## Screening crystals of space group R-3m for a target density

The search covers 9 crystals of space group R-3m for a density of 7.377 g/cm³ ± 0.500 g/cm³. Each candidate is calculated separately with PBEsol in VASP 6.6.1. Known mean atomic mass for all candidates is listed below.

```json
[
  {"candidate": "AlCo4", "mean atomic mass (u)": 53},
  {"candidate": "CrW4", "mean atomic mass (u)": 157},
  {"candidate": "AlCu4", "mean atomic mass (u)": 56},
  {"candidate": "EuCd", "mean atomic mass (u)": 132},
  {"candidate": "HfSn3S8", "mean atomic mass (u)": 66},
  {"candidate": "LuTeF", "mean atomic mass (u)": 107},
  {"candidate": "Co3Ru2Si10", "mean atomic mass (u)": 44},
  {"candidate": "CoNiPt4Ru2", "mean atomic mass (u)": 138},
  {"candidate": "Li2VMn3O8", "mean atomic mass (u)": 26}
]
```

In earlier results for crystals of space group R-3m, the mean atomic mass and the density mostly rise together. A candidate with a higher mean atomic mass is therefore expected to have a higher density.

Candidate one, Li2VMn3O8, yields 4.451 g/cm³. AlCu4 follows, chosen for its higher mean atomic mass of 56 u. Result: 7.709 g/cm³. The result lies within the tolerance, so the search stops at this crystal.